A series of PW91 calculations in Quantum ESPRESSO was undertaken to establish the strain along [100] under uniaxial stress at which the effective electron mass of TiGeO4 (Pmmm) lies within 0.004 mₑ of 0.460 mₑ. Prior to these calculations, the crystal structures had been relaxed with PBE. Only the settings -2, -1, 0, +1 and +2 % are open to calculation in the present work.

The initial run was made at 0 % and produced 0.472 mₑ. As the value is too high and the direction of the dependence is not yet known, a second run followed at +1 %, with the result 0.451 mₑ. The search ends without a setting that satisfies the tolerance. The target of 0.460 mₑ falls between the results for the adjacent settings 0 % and +1 %, and both remain outside the tolerance. Of these, +1 % comes closest, giving 0.451 mₑ. A straight line between the two results would reach the target at about +0.6 %.